# Tuning of MgAlInO4 (R3m) toward a target minimum direct gap by means of the pressure

The question addressed here is which pressure yields a minimum direct gap of 3.692 eV for MgAlInO4 (R3m), within 0.009 eV. It is answered by r2SCAN calculations in the unnamed plane-wave code. Runs can be carried out at 0, 1.5, 3 and 4.5 GPa and at no other settings.

A first run at 0 GPa gives 3.521 eV. With the first run placed at the extreme setting and its value too low, all remaining candidates lay on one side. Of these, 1.5 GPa was calculated next and yielded 3.580 eV. Assuming a linear dependence between the last two points, the target would be reached at about 4.3 GPa. At 4.5 GPa, the nearest setting available, 3.695 eV is obtained. This is within the tolerance of the target, 3.692 eV, and the search was ended after three runs.

The calculations discussed in this section are collected below, listed in the order in which they were made.

```
pressure (GPa)  minimum direct gap (eV)
0                                 3.521
1.5                               3.580
4.5                               3.695
```